I search for the biaxial strain in the (110) plane that brings the Fermi velocity of Ni3Si (Cu3Au type) to 1.488 ×10⁵ m/s ± 0.002 ×10⁵ m/s, calculating with PBEsol in the unnamed code. I can run calculations only at the following settings: -2, -1, 0, +1 and +2 %.

At 0 %, the result is 1.504 ×10⁵ m/s. Too high so far. I probe +1 % to see which way the value moves, and obtain 1.487 ×10⁵ m/s. This meets the target within the tolerance, which ends the search after two runs.